### How the density of Ba2ZrTiO6 (P4/mmm) depends on strain along [110] under uniaxial stress: status of the search

The aim of this search is the strain along [110] under uniaxial stress that brings the density of Ba2ZrTiO6 (P4/mmm) to 6.128 g/cm³ within 0.005 g/cm³. All runs use PBEsol in VASP. My runs are restricted to 0, +1, +2 and +3 %.

I started at +3 %, which gives 6.096 g/cm³. The value so far was too low. Since stretching a crystal usually lowers its density, I moved to +2 %, on the side this points to, and obtained 6.130 g/cm³. With that, the target of 6.128 g/cm³ is met within the tolerance, after two runs in total. An interpolation between the runs places the setting for exactly 6.128 g/cm³ near +2.06 %.